Question: which of 12 crystals of space group P-3m1 has an effective electron mass of 0.491 mₑ, within 0.030 mₑ? The effective electron mass is calculated for one candidate at a time with HSE06 in VASP 6.6.1. Known minimum direct gap per candidate, taken from previous calculations:

```
candidate,minimum direct gap (eV)
Hf2CN4,3.825
HgPb2SeS2,1.134
Sr2CaSe3,3.817
Ba3Zr2PbO9,4.844
MgZn2P2,2.062
CaAg2S2,1.868
Sr2CaTe3,3.337
La2O3,5.433
Ba3Zr2HfO9,5.102
Ba3Zr2TiO9,4.321
MgPb2SeS2,1.338
CdPb2SeS2,1.288
```

For crystals of space group P-3m1, minimum direct gap and effective electron mass have mostly risen together in earlier results: a larger minimum direct gap, a larger effective electron mass. Candidates are picked accordingly. For CaAg2S2, calculated first, the result is 0.210 mₑ. Being below the target, this result points to a crystal with a larger minimum direct gap. Sr2CaTe3, whose minimum direct gap is 3.337 eV, gives 0.341 mₑ. Straight-line estimate: minimum direct gap 5.019 eV. Next: Ba3Zr2HfO9, at 5.102 eV. Result 0.483 mₑ. This crystal is the one sought. Search complete.